Which of 10 crystals of space group I-4m2 has a formation energy of -1.317 eV/atom, within 0.080 eV/atom? The search answers this by calculating one candidate at a time with SevenNet-l3i5 in SevenNet.

The table shows the volume per atom for each candidate. These values were obtained in earlier calculations.

| candidate | volume per atom (Å³) |
|---|---|
| GeBiSbS4 | 24.38 |
| YSc2Ga2N5 | 14.18 |
| BaSrCu4O4 | 16.11 |
| Be4HgTe5 | 25.28 |
| Sc2AsPO8 | 11.44 |
| Sc2GeS4 | 20.69 |
| NdFeCoGe2 | 16.77 |
| CdHg2Te2Se | 34.70 |
| LaTaGe2O8 | 12.97 |
| VCoB2 | 8.48 |

Within crystals of space group I-4m2, the formation energy is mostly higher where the volume per atom is larger. This rule from earlier results directs the search. Candidate 1 is CdHg2Te2Se, with a formation energy of -0.277 eV/atom. Too high a value calls for a smaller volume per atom. The next candidate is Be4HgTe5, at 25.28 Å³. The result is -0.318 eV/atom. The value is above the target. The next candidate should have a smaller volume per atom. BaSrCu4O4 has 16.11 Å³, and it gives -1.357 eV/atom. The tolerance is met. The search ends after three runs.